### Finding the pressure at which SiO2 (I-42d) reaches a target minimum direct gap

At which pressure does the minimum direct gap of SiO2 (I-42d) reach 5.726 eV, within 0.030 eV? We answer this with PBEsol calculations in Quantum ESPRESSO. We did not relax the structures again. They had been relaxed with PBE before. The choice is limited to 0, 2.5, 5 and 7.5 GPa. A run at a setting in between is not possible.

At 7.5 GPa, the first run gives 6.387 eV. We started at an extreme setting. The value there is too high. This leaves settings on one side only. Next comes 5 GPa, with a result of 6.211 eV. A straight line through the last two runs reaches the target at about -1.9 GPa. The nearest available setting is 0 GPa. It gives 5.719 eV. It is within the tolerance. So three runs were enough to reach the target.